Matching a wanted volume per atom within crystals of space group P-3m1

Which of 14 crystals of space group P-3m1 has a volume per atom of 32.026 Å³, within 0.900 Å³? Candidates are calculated one at a time, using PW91 in VASP. Each candidate's mean atomic mass is listed below. No calculation is needed for it.

<table>
<tr><th>candidate</th><th>mean atomic mass (u)</th></tr>
<tr><td>WMoN2</td><td>77</td></tr>
<tr><td>Cu2AuSn3</td><td>113</td></tr>
<tr><td>TiAl2Ru3</td><td>68</td></tr>
<tr><td>Ba3ZrPb2O9</td><td>71</td></tr>
<tr><td>TiAg</td><td>78</td></tr>
<tr><td>ZrTiMo4N6</td><td>51</td></tr>
<tr><td>CuAuSn2</td><td>124</td></tr>
<tr><td>Ba3ZrHf2O9</td><td>67</td></tr>
<tr><td>Ba3ZrTi2O9</td><td>50</td></tr>
<tr><td>Ba3ZrSn2O9</td><td>59</td></tr>
<tr><td>Pb3TeSe2</td><td>151</td></tr>
<tr><td>Si2Sn</td><td>58</td></tr>
<tr><td>SiSn5</td><td>104</td></tr>
<tr><td>Ba3SrNb2O9</td><td>55</td></tr>
</table>

Among crystals of space group P-3m1, a higher mean atomic mass mostly goes with a larger volume per atom. Earlier results show this. The choice of candidate follows it.

1. First up: Ba3ZrPb2O9, with a calculated volume per atom of 16.051 Å³.
2. The value lies below the target. A candidate with a higher mean atomic mass is needed. Pb3TeSe2, at 151 u, gives 31.640 Å³.

This crystal fits the requirement. No further candidates are needed.